Question: which of 11 crystals of space group P-43m has a lattice thermal conductivity at 300 K of 236.8 W/(m K), within 9.0 W/(m K)? The lattice thermal conductivity at 300 K is calculated for one candidate at a time with PBEsol in GPAW. Earlier calculations give the following transverse speed of sound for the candidates.

```
candidate	transverse speed of sound (km/s)
Al3BP4	4.8
GaAl3As4	3.1
AlGa3Sb4	2.4
NaLi7Se4	2.8
AlB3P4	6.0
Na7LiSe4	2.4
Si3C5	8.2
Ga3AlAs4	2.9
Si5Ge3	4.0
Al3InAs4	2.9
SiC7	10.0
```

For crystals of space group P-43m, transverse speed of sound and lattice thermal conductivity at 300 K have mostly risen together in earlier results: a higher transverse speed of sound, a higher lattice thermal conductivity at 300 K. Candidates are picked accordingly.

Run 1: Al3InAs4. Result 24.2 W/(m K).

Being below the target, this result points to a crystal with a higher transverse speed of sound. Si3C5, whose transverse speed of sound is 8.2 km/s, gives 237.9 W/(m K).

The target was 236.8 W/(m K), and this crystal meets it. Search stopped after two runs.